The question is which of 12 crystals that contain zirconium has a band gap of 2.084 eV, within 0.080 eV. We calculate the band gap one candidate at a time, with r2SCAN in VASP 6.6.1. The crystal structures were relaxed beforehand with r2SCAN+D3(BJ).

Each candidate's mean atomic mass is known in advance. Here they are.

| candidate | mean atomic mass (u) |
|---|---|
| ZrHf2Se2S4 (C2/m) | 82 |
| ZrTiSe2S2 (P3m1) | 60 |
| ZrHfTe2Se2 (P2/m) | 114 |
| ZrSn2SeS5 (P3m1) | 63 |
| ZrNCl (R-3m) | 47 |
| ZrTe2 (CdI2 type) | 115 |
| ZrHfTiTe2Se4 (Cm) | 99 |
| ZrHf2TiSe6S2 (Cm) | 86 |
| Zr2HfTiSe8 (P2/m) | 87 |
| ZrHfTeSeS2 (Cm) | 90 |
| ZrHf2Te2Se4 (P3m1) | 113 |
| ZrMo2O8 (C2/m) | 37 |

For crystals that contain zirconium, earlier results suggest that where the mean atomic mass is higher, the band gap is mostly smaller. That points us toward the next candidate.

First we calculate ZrHfTeSeS2 and obtain 0.000 eV.

That is too low, so we turn to a crystal with a lower mean atomic mass: ZrMo2O8, whose mean atomic mass is 37 u. It gives 3.322 eV.

The straight line through the two most recent results meets the target at a mean atomic mass near 57 u. So ZrTiSe2S2 is next, at 60 u, and it gives 0.323 eV.

Treating the last two results as lying on a straight line, we expect the target near a mean atomic mass of 46 u. We take ZrNCl, whose mean atomic mass of 47 u is closest, and get 2.062 eV.

With this crystal the target of 2.084 eV is met, and the search ends after four runs.